The pressure is sought at which the lattice parameter a of GeC (P6_3/mmc) comes to 3.212 Å, to within 0.001 Å. Runs use r2SCAN+D3(BJ) with GPAW. The entries for this crystal cover 0, 0.5, 1, 1.5 and 2 GPa and no other settings.

Starting at 0 GPa, the run gives 3.220 Å. The last result is too high. As pressure usually shortens the lattice parameters, the next candidate is 1 GPa, whose run gives 3.216 Å. The last two results, joined by a straight line, point to about 2.00 GPa. At 2 GPa, the nearest setting, the result is 3.211 Å. This satisfies the tolerance. No more settings are tried.

Below is a list of all runs, in the order in which they were made.

```
pressure (GPa)	a (Å)
0	3.220
1	3.216
2	3.211
```